# Tuning the volume per atom of InSb (zinc blende) by strain along [110] under uniaxial stress

For InSb (zinc blende), the volume per atom should reach 36.076 Å³, give or take 0.030 Å³. The setting varied is the strain along [110] under uniaxial stress, and each run uses PBE in GPAW 26.7.0. Runs are available only at the following settings: -2, -1, 0, +1 and +2 %.

Starting at +1 %, the calculation gives 36.245 Å³. At this point the value is too high. We know that stretching a crystal usually gives it more volume. Following that, the next choice is -1 %, and the result is 35.921 Å³. From a straight line through the two latest results, the target should be reached at roughly 0.0 %. At 0 %, the nearest setting available, the result is 36.083 Å³. The result lies within the tolerance, and the search is finished.